**Strain along [001] under uniaxial stress required for a given volume per atom of SiGeO4 (Cmmm)**

This search looks for the strain along [001] under uniaxial stress that gives SiGeO4 (Cmmm) a volume per atom of 8.956 Å³, allowing 0.006 Å³. All runs are done in LAMMPS 22 Jul 2025 with rigid-ion Morse. The available settings are restricted to -1.5, 0, +1.5 and +3 %.

Run 1 is made at 0 %. Result: 8.868 Å³. So far the result is too low. It is known that stretching a crystal usually gives it more volume. The next setting is therefore +1.5 %, and it yields 8.910 Å³.

A straight line through the two latest results gives about +3.1 %. The nearest setting that can be used is +3 %. It gives 8.956 Å³. The value is within the tolerance. The search ends.